Screening crystals that contain arsenic for a prescribed mean nearest-neighbour distance

A crystal with a mean nearest-neighbour distance of 2.1765 Å within 0.0200 Å is sought among 16 crystals that contain arsenic. The calculations, performed one candidate at a time, employ PET-MAD-S 1.6 in UPET 0.3.1. The table below lists the previously known mean atomic mass of each candidate.

| candidate | structure | mean atomic mass (u) |
|---|---|---|
| Al4In2SbAs3P2 | Cm | 62.17 |
| Al3As2N | P3m1 | 40.80 |
| RuAs4 | P2_1/c | 80.15 |
| Al3Ga3Sb5As | P3m1 | 81.15 |
| GaBSbAs | R3m | 69.30 |
| Al2Ga2As2PN | Pm | 48.53 |
| CdAs2 | I4_122 | 87.42 |
| TaCu3As2I2 | Cmm2 | 96.90 |
| GaIn2As3 | P3m1 | 87.35 |
| Al3In2As3P2 | R3m | 59.73 |
| Cd3BiAs2P | P-6m2 | 103.86 |
| AlIn3Sb3As | R3m | 101.46 |
| Be2SiSnSb2As2 | P1 | 69.77 |
| AlInAsN | P3m1 | 57.68 |
| Ga6AsP5 | P-4m2 | 54.01 |
| KSn2AsBr2 | P-6m2 | 85.21 |

As earlier results for crystals that contain arsenic show, candidates whose mean atomic mass is higher usually have a mean nearest-neighbour distance that is larger as well. The search is steered by this trend. Calculation of the mean nearest-neighbour distance of Al4In2SbAs3P2, the first candidate, gives 2.4560 Å. The result being too high, the search proceeds to Al3As2N, whose mean atomic mass of 40.80 u is lower. It returns 2.1755 Å. Accordingly, this is the crystal in question, and the search ends here.